# Controlling the band gap of AgHgAsS3 (Cc) with the biaxial strain in the (010) plane

The question is at which biaxial strain in the (010) plane the band gap of AgHgAsS3 (Cc) reaches 1.495 eV, within 0.005 eV. I answered it with r2SCAN calculations in GPAW 26.7.0. We can run the calculations at -1.6, -0.8, 0, +0.8 and +1.6 % and at no other setting.

A first calculation at +1.6 % returns 1.556 eV. The first result, taken at the outermost setting, exceeded the target. The search can only move one way from there, so +0.8 % followed, giving 1.531 eV. A straight line through the last two runs reaches the target at about -0.35 %. The nearest available setting is 0 %, which gives 1.509 eV. The straight line through the two most recent points crosses the target at about -0.51 %. Running at -0.8 %, the nearest option, gives 1.485 eV. No available setting hits 1.495 eV within the tolerance. The target falls between -0.8 % and 0 %, and of these -0.8 % comes closest with 1.485 eV. Linear interpolation between them puts the target at roughly -0.47 %.